Controlling the band gap of CaBe2As2 (P-3m1) by strain along [0001] under uniaxial stress

At what strain along [0001] under uniaxial stress does the band gap of CaBe2As2 (P-3m1) reach 1.353 eV within 0.004 eV? Runs with HSE06@PBE in GPAW 26.7.0 settle this. Geometries come from a separate, earlier relaxation with r2SCAN. Calculations are available only at -2, -1, 0, +1 and +2 %, so the answer must be chosen from these settings.

A first calculation at 0 % yields 1.371 eV.
This is too high, and one run does not show which way to go, so a second run follows at +2 %. It gives 1.409 eV.
A linear estimate places the target at about -0.9 %. At -1 %, the nearest available setting, the result is 1.350 eV.
The result is within the tolerance, which ends the search after three runs.